We want the share of Si replaced by Sn at which the lattice parameter c of Si5GeN8 (Pm) comes to 8.7487 Å, give or take 0.0500 Å, and we are finding it with PBEsol in the unnamed code. Only 0, 40, 60, 80 and 100 % are open to us as settings for the runs.

We started at 40 % and got 8.0333 Å. That is too low, and one run doesn't tell us which way to go, so we tried 80 % next. It gives 8.4854 Å. The value moved toward the target but fell short, so the next run is further along, at 100 %, giving 8.7256 Å. This meets the target of 8.7487 Å within the tolerance, and the search is finished.